### Matching a target defect formation energy within gallium vacancies

Using r2SCAN in the unnamed code, we compute the defect formation energy of 12 gallium vacancies one by one until a candidate reaches 2.754 eV within 0.400 eV.

For each candidate, the outward shift of the neighbours is known from earlier calculations, as the following table shows.

| candidate | crystal structure | defect | mean outward shift of neighbours (Å) |
|---|---|---|---|
| SrGa2Au2 | P4/nmm | Ga vacancy (5-fold site), cell of 29 atoms | -0.089 |
| Ga7Pt3 | Im-3m | Ga vacancy (7-fold site), cell of 39 atoms | 0.000 |
| AlGaSbP | R3m | Ga vacancy, −2.25% biaxial strain in the (0001) plane, cell of 27 atoms | -0.170 |
| AlGa3In2N6 | P3m1 | Ga vacancy (site 1 of 3), cell of 35 atoms | 0.258 |
| Ga3In3SbAs5 | P3m1 | Ga vacancy (site 2 of 3), cell of 35 atoms | -0.511 |
| GaIn3SbP3 | R3m | Ga vacancy, cell of 31 atoms | -0.497 |
| GaBO3 | R-3c | Ga vacancy, cell of 39 atoms | 0.121 |
| GaInS3 | R3c | Ga vacancy, cell of 39 atoms | 0.116 |
| MgGa2O4 | Imma | Ga vacancy (4-fold site), cell of 27 atoms | 0.205 |
| Ga4AsP3 | Amm2 | Ga vacancy (next to 4 P), cell of 31 atoms | -0.032 |
| Al2GaInN4 | I-4 | Ga vacancy, cell of 39 atoms | 0.275 |
| Zn3Ga2Se6 | R3 | Ga vacancy (site 2 of 2), cell of 43 atoms | -0.134 |

In earlier results for gallium vacancies, crystals with a larger outward shift of the neighbours mostly show a higher defect formation energy. The search relies on this trend.

1. The search begins with the Ga vacancy in MgGa2O4, which yields 10.305 eV.
2. The result lies above the target, which points to the Ga vacancy in GaIn3SbP3 with its smaller outward shift of the neighbours of -0.497 Å. It yields 2.802 eV.

This crystal fulfils the criterion, which concludes the search.